## Finding a crystal with a chosen electron affinity among films with (11-20) faces

The task is to find a crystal with an electron affinity of 3.52 eV among 14 films with (11-20) faces. A result within 0.10 eV counts. We run PBE in Quantum ESPRESSO, one candidate at a time. All structures had already been relaxed with PBEsol. The calculations here used those structures. From earlier calculations, we have the following values of band gap.

```
candidate         crystal structure                    film  band gap (eV)
Y3Al3S2O7(11-20)                  –   8 Å, S at the surface           3.15
MgZnCd2S4(11-20)               P3m1                  10.0 Å           2.15
HgCdTe2(11-20)                  R3m                   9.2 Å           0.97
CsKBr2(11-20)                     –  7 Å, Cs at the surface           3.84
InSb(11-20)                wurtzite                   9.2 Å           1.04
LiYS2(11-20)                   R-3m                   7.7 Å           2.22
MgZnO2(11-20)                     –  8 Å, Zn at the surface           1.98
Na4H2BrCl(11-20)                  –  7 Å, Br at the surface           3.33
AgBiPI(11-20)                   R3m                   8.1 Å           0.74
Pb2SeS(11-20)                  R-3m                   8.5 Å           1.19
BN(11-20)                  wurtzite                   8.9 Å           3.85
MgO(11-20)                 P6_3/mmc                   8.7 Å           3.07
Al4InP5(11-20)                  R3m                   7.8 Å           1.37
CdPbSeS(11-20)                  R3m                   6.0 Å           1.46
```

For films with (11-20) faces, past results show a trend. When the band gap is larger, the electron affinity is mostly smaller. We let this guide the search.

We begin with AgBiPI(11-20). Its calculated electron affinity is 4.14 eV.

Too high, so the next pick has a larger band gap. That is CdPbSeS(11-20), at 1.46 eV, and it comes out at 3.50 eV.

This crystal is the one we were looking for.